This entry records a search among 10 crystals of space group Pm for a transverse speed of sound of 2.55 km/s, within 0.05 km/s. I run PET-OMat-S in UPET for one candidate at a time.

Below are the candidates with their known mean atomic mass.

```
candidate,mean atomic mass (u)
Mg3ZnCd4Te5Se3,91
Al5GaSb3As2P,63
Zn6Te3Se2S,80
V3Ni4Si,52
AgAuPdSn,132
PdPt3Si2Ge2,112
CrW3CN3,82
CoNiPt2Ge4,100
Fe3NiSb7As,96
NbNi2PtSi4,65
```

For crystals of space group Pm, earlier results suggest that the transverse speed of sound is mostly lower when the mean atomic mass is higher. I pick the next candidate with this in mind. The first run, on PdPt3Si2Ge2, gives 2.12 km/s. Too low, so I move to a lower mean atomic mass and pick Fe3NiSb7As (96 u). The result is 2.49 km/s. Going by a straight line through the last two results, the target lies near a mean atomic mass of 93 u. The closest remaining candidate is Mg3ZnCd4Te5Se3, at 91 u, which gives 1.74 km/s. The result for Mg3ZnCd4Te5Se3 moved away from the target, against the rule of thumb, so the mean atomic mass is not all that counts. I continue the search. To bring the value up I go to a lower mean atomic mass: Al5GaSb3As2P at 63 u gives 2.92 km/s. Drawing a straight line through the two most recent results, the target corresponds to a mean atomic mass of roughly 72 u. Of the candidates left, NbNi2PtSi4 (65 u) is nearest, and its result is 2.55 km/s. That matches the target of 2.55 km/s, so the search ends here after five runs.